For ZrTiSiGe (Pmm2), we search for the strain along [100] under uniaxial stress that brings the density to 6.079 g/cm³, accepting any result within 0.004 g/cm³. All runs use PBEsol in Quantum ESPRESSO 7.5. Runs are available at -3, -1.5, 0, +1.5 and +3 % and at no other settings.

The search opens with a run at +3 %, which gives 5.988 g/cm³. The value obtained so far is too low. Since stretching a crystal usually lowers its density, the next run uses +1.5 %, which gives 6.005 g/cm³. Since the last step helped but did not go far enough, we move on in the same direction to -1.5 %. The result is 6.066 g/cm³. The last step went the right way but not far enough, so the next run is at -3 %, further on. It gives 6.078 g/cm³. This is within the tolerance, so the search is complete.